The question here is which share of Ga replaced by Al gives Ga8Te2Se3S3 (P3m1) a maximum zone-centre vibration frequency of 450.6 cm⁻¹, to within 1.0 cm⁻¹. Calculations with PET-OMat-S+D3(BJ), run in UPET, are used to answer it. Within this protocol, a run can be made at each of 37.5, 62.5, 75 and 100 %, and at no setting outside this list.

The first run, at 100 %, gives 456.1 cm⁻¹. The value obtained at the extreme setting used first is too high. This leaves only the settings on one side to be examined, beginning with 62.5 %, for which the calculation gives 450.8 cm⁻¹. The deviation from the target is now within the tolerance. The search therefore ends after two runs.